We look for the pressure at which the lattice parameter a of AlB3N4 (Imm2) reaches 2.627 Å, within 0.001 Å, and answer this with PBE+D3(BJ) calculations in the unnamed plane-wave code. We restrict the search to 0, 2, 4 and 8 GPa, since the setup allows runs at these settings only.

We begin with a run at 8 GPa, which gives 2.616 Å. The last run leaves the value too low. It is known that pressure usually shortens the lattice parameters. Accordingly, the next run takes 4 GPa, giving 2.627 Å. This is within the tolerance, so the search ends.